**Selecting a crystal by minimum direct gap from crystals that contain aluminium**

A minimum direct gap of 4.21 eV, within 0.10 eV, is the target for a search among 10 crystals that contain aluminium. The calculations use LAK in VASP 6.6.1, one candidate after another. Before these calculations, the structures had been relaxed with PBEsol.

For each candidate, the mean atomic mass is already available:

| candidate | mean atomic mass (u) |
|---|---|
| Al2O3 (Pbcn) | 20.4 |
| YAlGa2N4 (Pm) | 38.9 |
| Al4SbAs2P (Amm2) | 51.3 |
| AlIn2As3 (Imm2) | 80.2 |
| AlGa3P4 (R3m) | 45.0 |
| InAlSb2 (Pmn2_1) | 96.3 |
| Al6SbAsP4 (Pm) | 40.2 |
| Al3Sb2P (I-4m2) | 59.2 |
| YAlO3 (cubic perovskite) | 32.8 |
| Al3Ga3In2N8 (Pm) | 39.5 |

Earlier results for crystals that contain aluminium show that those with a higher mean atomic mass mostly have a smaller minimum direct gap. This guides the choice among the candidates.

The search starts with AlGa3P4, which gives 2.64 eV. This is too low, so the next candidate has a lower mean atomic mass: Al2O3, at 20.4 u. It gives 6.83 eV. Drawing a straight line through the last two results gives a mean atomic mass of about 35.8 u. YAlO3, with 32.8 u, lies nearest and yields 4.15 eV. This crystal meets the target of 4.21 eV within the tolerance and is the one that was looked for.